Biaxial strain in the (0001) plane as a route to a target minimum direct gap in AlGaCu2O4 (P-3m1)

Which biaxial strain in the (0001) plane gives AlGaCu2O4 (P-3m1) a minimum direct gap of 4.02 eV, within 0.01 eV, is determined here by calculations with PBE0 in PySCF. Prior to the calculations, r2SCAN was used to relax the crystal structures. Runs could be performed at -0.8, 0, +0.8 and +1.6 % and at no other settings.

The search begins at 0 %, which gives 4.06 eV. Since the value is too high and a single run gives no direction, a second one follows at +1.6 %, yielding 4.13 eV.

The last two runs, joined by a straight line, point to about −0.91 %. The closest available setting, −0.8 %, gives 4.02 eV. Since this is within the tolerance of the target value, the search was complete after three runs.